### The surface energy of Sc2SeC (R3m) as a function of thickness of a film with (11-20) faces

We searched for the thickness of a film with (11-20) faces that brought the surface energy of Sc2SeC (R3m) to 0.1 J/m², to within 0.1 J/m², using PBE calculations in the unnamed plane-wave code. Only a fixed set of settings was available for the simulations: 5.7, 7.6, 9.5 and 11.4 Å.

At 5.7 Å, the starting point, the result was 0.8 J/m².

An extreme setting opened the search and produced a value above the target. The next step therefore went the only way left, to 9.5 Å, where the result was 0.6 J/m².

The result moved toward the target without reaching it, so the search continued to 11.4 Å, which gave 0.1 J/m².

That was close enough to 0.1 J/m², and the search ended after three runs.